# Searching crystals of three elements for a chosen effective hole mass

Our target is an effective hole mass of 0.317 mₑ, with a tolerance of 0.040 mₑ, somewhere among 8 crystals of three elements. We calculate the candidates one by one with PBE in VASP.

Earlier calculations have already provided the band gap of these candidates. They are listed here.

```
candidate  structure  band gap (eV)
TaAgN2          R-3m          0.819
Si3SnO8         C2/m          3.053
Y3In2N5         R-3m          1.489
Ga2TlP3        I-4m2          0.332
LuAlSe3         C2/m          1.246
Si3GeO8           C2          4.655
RbYS2           R-3m          2.343
Zn7Se5S2         R3m          1.191
```

For crystals of three elements, earlier results suggest that the effective hole mass is mostly larger when the band gap is larger. The choice of candidates follows this trend.

1. Our first calculation, for RbYS2, gives an effective hole mass of 0.581 mₑ.
2. The result is above the target. We move to a crystal with a smaller band gap, Y3In2N5 at 1.489 eV, and obtain 0.600 mₑ.
3. The result for Y3In2N5 does not follow the rule of thumb and moves away from the target. We keep in mind that the band gap is not the only factor and go on. Since the value is too high, we pick TaAgN2, whose band gap is smaller at 0.819 eV. The calculation gives 0.334 mₑ.

Its result is within the tolerance, so the search stops here with this crystal as the answer.